Search for the thickness of a film with (100) faces at which LiSiNO (Pca2_1) reaches a set mean nearest-neighbour distance

At which thickness of a film with (100) faces does the mean nearest-neighbour distance of LiSiNO (Pca2_1) come to 1.7044 Å, within 0.0010 Å? I settle this with PBE calculations in the unnamed code. I can run the calculations only at the following settings: 5.2, 7.9, 10.5 and 13.1 Å.

The first run, at 7.9 Å, gives 1.6958 Å. The value is too low, but I do not yet know the direction. At 5.2 Å, I obtain 1.6900 Å.

I reverse the direction and run at 13.1 Å. It yields 1.7090 Å. With the target between the values at 7.9 Å and 13.1 Å, the next run is at 10.5 Å. It yields 1.7043 Å. That meets the target of 1.7044 Å within the tolerance, and the search ends after four runs.